Search for a target ionisation energy among films that contain calcium

Among 9 films that contain calcium, the one with an ionisation energy of 5.412 eV, within 0.100 eV, is sought. Candidates are calculated one after another with LDA, using GPAW. The crystal structures were relaxed beforehand with r2SCAN, a different method from the one used for these values. The band gap of each candidate, known from earlier calculations, is listed in the following table.

| candidate | crystal structure | film | band gap (eV) |
|---|---|---|---|
| CaF2(111) | fluorite | 18.8 Å | 6.742 |
| CaZn2P2(10-11) | P-3m1 | 6.1 Å | 0.866 |
| Ca2SF2(10-11) | P-3m1 | 9.0 Å | 1.091 |
| CaC2(010) | C2/c | 8.2 Å | 2.015 |
| SrCaTe2(110) | P4/mmm | 9.7 Å | 1.772 |
| Ca3SeS2(11-20) | P-6m2 | 4.0 Å | 2.660 |
| CaCl2(001) | Pnnm | 10.3 Å | 4.794 |
| CaRu2O6(11-20) | P-31m | 10.4 Å | 0.236 |
| Ca2PI(11-20) | R-3m | 8.6 Å | 1.350 |

Previous results for films that contain calcium show band gap and ionisation energy rising together in most cases, those with a larger band gap having a higher ionisation energy. This was used to direct the search.

1. The search begins with CaF2(111), which gives 8.414 eV.
2. The result lies above the target, so Ca3SeS2(11-20), whose band gap is smaller at 2.660 eV, is calculated next. It yields 5.478 eV.

This crystal is therefore the one sought.